The question is which of 17 crystals of two elements reaches an elastic constant C11 of 147 GPa, with a tolerance of 20 GPa. Candidates are calculated individually with r2SCAN in VASP 6.6.1. Earlier calculations provide the volume per atom of all candidates. They are collected in the table below.

```
candidate             volume per atom (Å³)
Al2Cu (antifluorite)                  15.7
SrPb2 (CdI2 type)                     35.1
AlO (I4/mmm)                          12.7
Si5Sn (P3m1)                          22.3
IrSi (P2_13)                          13.3
SnS2 (I-42d)                          28.9
InC (rock salt)                       13.8
CaHg (CsCl type)                      26.6
WB2 (P6/mmm)                           8.8
RhPb (P6/mmm)                         21.0
InAg (CsCl type)                      20.7
MgS (P6_3mc)                          22.6
SrS (rock salt)                       27.7
YGa2 (P6/mmm)                         20.8
MoC (WC type)                         10.4
PdTe (NiAs type)                      21.8
HgTe (wurtzite)                       35.6
```

The candidates are crystals of two elements. For such crystals of two elements, earlier results link a larger volume per atom with a lower elastic constant C11 in most cases. The choice relies on this link.

The first candidate is MoC, with an elastic constant C11 of 645 GPa. To bring the value down, SnS2 is calculated next, with a larger volume per atom of 28.9 Å³. It yields 26 GPa. Fitting a straight line to the last two points gives a target volume per atom near 25.3 Å³. CaHg, with 26.6 Å³, is the nearest candidate left and gives 64 GPa. On a linear estimate, the target corresponds to a volume per atom of about 21.6 Å³. Among the candidates not yet tried, PdTe is closest with 21.8 Å³. Its result is 138 GPa. This is within the tolerance. The search ends after four runs with this crystal.